Which of 11 crystals of two elements has a longitudinal speed of sound of 4.937 km/s, within 0.200 km/s? The longitudinal speed of sound is calculated with MACE-MPA-0 in MACE 0.3.16, one candidate at a time. From earlier calculations, the candidates have the following mean nearest-neighbour distances:

```
candidate	structure	mean nearest-neighbour distance (Å)
TaPd3	I4/mmm	2.783
LiPt8	I4/mmm	2.723
ZrMo2	cubic Laves	2.844
La3Lu	Imm2	3.649
CaO	rock salt	2.416
Ge3Sb4	P31c	2.715
CoCu2	CdI2 type	2.518
Co3Pt2	C2/m	2.570
AlMo	Cmmm	2.698
YAs	rock salt	2.922
InAs	rock salt	2.860
```

Guide for the search: in earlier results for crystals of two elements, a larger mean nearest-neighbour distance mostly came with a lower longitudinal speed of sound.

We start with LiPt8 and obtain 4.046 km/s.

This is too low, so the next candidate has a smaller mean nearest-neighbour distance: CoCu2, at 2.518 Å. It gives 5.167 km/s.

The linear estimate from the last two results places the target near a mean nearest-neighbour distance of 2.560 Å. The closest candidate left is Co3Pt2 (2.570 Å), which yields 5.069 km/s.

This crystal is the one sought, and the search ends.